At which biaxial strain in the (10-10) plane does the strain normal to the plane of Nb2CN (R-3m) come to -1.2 %, within 0.1 %? To answer this, PET-OMat-S calculations are run in UPET at several settings. The set of settings for which runs can be carried out is fixed to -1.5, -0.75, +0.75 and +1.5 %.

At -0.75 %, the first calculation gives 0.6 %. The current result is too high. Since a crystal that is stretched in a plane usually gets thinner across it, the next setting is chosen on the side that corrects this, which is +0.75 %. It gives -0.6 %. A linear estimate from the last two results places the target near +1.50 %. The next run is therefore at +1.5 %, the closest setting available, and it gives -1.2 %. With this result inside the tolerance, the workflow stops, having used three runs in total.